Selecting from crystals of four elements by transverse speed of sound

Among 12 crystals of four elements, we seek one with a transverse speed of sound of 1.49 km/s ± 0.08 km/s, computing candidates in turn with SevenNet-0+D3(BJ) using SevenNet. The mean nearest-neighbour distance of each candidate is known from earlier calculations, as listed below.

```
candidate,structure,mean nearest-neighbour distance (Å)
AlGa4As4P,R3m,2.4225
GaInCu2O4,P-3m1,1.9129
KNa4LiSb2,R-3m,3.0284
NaPH4O5,P2_1/m,1.2735
Ba2TaAlO6,Fm-3m,2.1558
Ga2InBiO6,P-3m1,2.0290
Y2InCu3O6,C2/m,1.9348
CsSnI2Br,Imma,3.2384
Li3PSe2S2,Fmm2,2.2332
InCdAsTe,R3m,2.6826
Mg3ZnCd2Se6,P1,2.5376
Cd4Si3GeN8,P1,1.8859
```

Among crystals of four elements, a larger mean nearest-neighbour distance has mostly gone with a lower transverse speed of sound in earlier results, and this guides the search. Y2InCu3O6 is tried first, with a transverse speed of sound of 1.83 km/s. The result exceeds the target. Next is Li3PSe2S2, with a larger mean nearest-neighbour distance of 2.2332 Å, which yields 1.45 km/s. The search stops here: this is the crystal sought.